# Finding the biaxial strain in the (0001) plane that gives AlGaIn2O6 (P-6m2) its target band gap

The question for AlGaIn2O6 (P-6m2) is at which biaxial strain in the (0001) plane its band gap reaches 1.72 eV, within 0.01 eV. We are answering it with PBEsol calculations in Quantum ESPRESSO 7.5. For now, the set of settings we can run is limited to 0, +1.2, +2.4 and +3.6 %.

The first run, at 0 %, gives 1.82 eV.

A value that is too high from the very end of the range narrows things down to one side. Our next run therefore used +2.4 %, and it returned 1.63 eV.

A straight line through the last two runs reaches the target at about +1.3 %. The nearest setting we can use is +1.2 %, which gives 1.72 eV.

This is close enough to the target of 1.72 eV, and we stop after three runs.